### Step by step: setting the in-plane stress of HfTiC (R3m) with the biaxial strain in the (0001) plane

We look for the biaxial strain in the (0001) plane at which HfTiC (R3m) has an in-plane stress of 3.5 GPa. A result within 0.3 GPa of this counts as a match. All runs use PBE in VASP 6.6.1. Before we look for an answer, keep in mind that calculations can only be run at a fixed set of settings, namely -1, -0.5, +0.5 and +1 %.

We begin at -0.5 %. This first run gives -1.7 GPa. The value so far is too low. We know that more stretching needs more tensile stress, so the next setting should lie on the side this points to. We try +0.5 %, which gives 1.7 GPa. A straight line through the last two runs reaches the target at about +1.03 %. The nearest setting available is +1 %, and it gives 3.3 GPa. This is close enough to the target of 3.5 GPa, so the search ends after three runs.